This section looks for the pressure that gives MgAlGaSe4 (I-4) a mean nearest-neighbour distance of 2.3980 Å, within 0.0020 Å. All runs use AM05 in VASP 6.6.1. Calculations are available only at 0, 1, 2 and 4 GPa.

The search starts at 0 GPa. The result is 2.4348 Å.

A result that is too high calls for a change of setting. The change is chosen because pressure usually brings the atoms closer together. 1 GPa is taken next. It yields 2.4239 Å.

A linear estimate from the last two runs puts the target near 3.4 GPa. The closest setting that can be used is 4 GPa. The run there gives 2.3971 Å.

This is within the tolerance. The search ends here.